Calculations with bond-order in LAMMPS 22 Jul 2025 are used to find the pressure at which Cd3Te2Se (P3m1) has a maximum zone-centre phonon frequency without LO shift of 232.36 cm⁻¹. A deviation of up to 2.00 cm⁻¹ is accepted. Only 0, 1.5, 3, 4.5 and 6 GPa are possible as settings for the runs.

At 0 GPa, the first value is 210.84 cm⁻¹.

The first result, from a setting at the edge of the range, falls short of the target. What is left lies on one side of that setting. The run with 3 GPa follows, and its result is 231.19 cm⁻¹. At 3 GPa the 232.36 cm⁻¹ target is reached, with 231.19 cm⁻¹. That took two runs.